We want to find, among 11 crystals of three elements, one with a band gap of 3.560 eV, give or take 0.100 eV. Candidates are calculated one after another with HSE06 in VASP 6.6.1. The geometries used here come from an earlier relaxation with LDA. For every candidate, the mean atomic mass is known in advance and is listed below.

<table>
<tr><th>candidate</th><th>mean atomic mass (u)</th></tr>
<tr><td>Si3Ge3N8 (Pm)</td><td>29.6</td></tr>
<tr><td>Al3Ga2P5 (R3m)</td><td>37.5</td></tr>
<tr><td>Zn5Se2S3 (R3m)</td><td>58.1</td></tr>
<tr><td>ZrTiO4 (Cmmm)</td><td>33.8</td></tr>
<tr><td>Si2CO6 (C222)</td><td>18.2</td></tr>
<tr><td>Hg4SeS3 (P-43m)</td><td>122.2</td></tr>
<tr><td>GaInS3 (R3c)</td><td>56.1</td></tr>
<tr><td>LaTaO4 (P-4m2)</td><td>64.0</td></tr>
<tr><td>ZnCdSe2 (P-4m2)</td><td>83.9</td></tr>
<tr><td>MoTe3O12 (Im-3m)</td><td>41.9</td></tr>
<tr><td>Pb4Se3S (Imm2)</td><td>137.2</td></tr>
</table>

The choice is guided by earlier results for crystals of three elements, in which candidates with a higher mean atomic mass mostly have a smaller band gap.

We start with Si2CO6, which gives 7.923 eV. The result is too high. Choosing a higher mean atomic mass, we take ZnCdSe2, whose mean atomic mass is 83.9 u, and get 2.037 eV. The linear estimate from the last two results is a mean atomic mass of about 66.9 u. The closest remaining candidate is LaTaO4, at 64.0 u, which gives 3.492 eV. That matches the target of 3.560 eV, and the search stops after three runs.